For ScGaBi2O6 (R-3), which biaxial strain in the (0001) plane gives a minimum direct gap of 2.678 eV within 0.008 eV? Calculations with rev-vdW-DF2 in VASP decide. Before these calculations, the structures had been relaxed with PBEsol. The admissible settings are -3, -2, -1 and 0 %, and no others.

The first run is at 0 % and gives 2.737 eV. Since the first run already sat at an end of the range and came out too high, every remaining candidate lies on one side of it. Next: −2 %. Result: 2.626 eV. The last two runs, joined by a straight line, put the target near −1.1 %. Run at −1 %, the closest available: 2.680 eV. This is close enough to the target, and the search ends here after three runs.